Among 13 crystals of three elements, a crystal is sought whose volume per atom equals 24.5 Å³ to within 0.6 Å³. Candidates are calculated one after the other with r2SCAN in the unnamed plane-wave code.

The known mean atomic masses of the candidates are listed in the table below.

\begin{tabular}{lrr}
\hline
candidate & structure & mean atomic mass (u) \\
\hline
Ta2NbN3 & P-62m & 83 \\
FeCoB2 & Pmn2\_1 & 34 \\
Na3LiH4 & Pm-3m & 10 \\
Hg5Se4S & R3m & 135 \\
ScFeO3 & R32 & 30 \\
LaRhO3 & R-3c & 58 \\
TiAl2Ir & I-4m2 & 74 \\
Nb2GaC & R3m & 67 \\
CdSn5S6 & C2/m & 75 \\
YInO3 & R3c & 50 \\
MgSiO3 & Cmcm & 20 \\
Al2GaN3 & Cm & 28 \\
ZrGeO4 & P4/mmm & 38 \\
\hline
\end{tabular}

Within crystals of three elements, earlier results show a larger volume per atom mostly accompanying a higher mean atomic mass, which guides the selection.

The first candidate is Hg5Se4S, whose volume per atom comes out as 28.8 Å³. This is too high, so a crystal with a lower mean atomic mass is taken next: CdSn5S6, whose mean atomic mass is 75 u. It gives 24.2 Å³. This candidate meets the target of 24.5 Å³: CdSn5S6 gives 24.2 Å³. The search required two runs.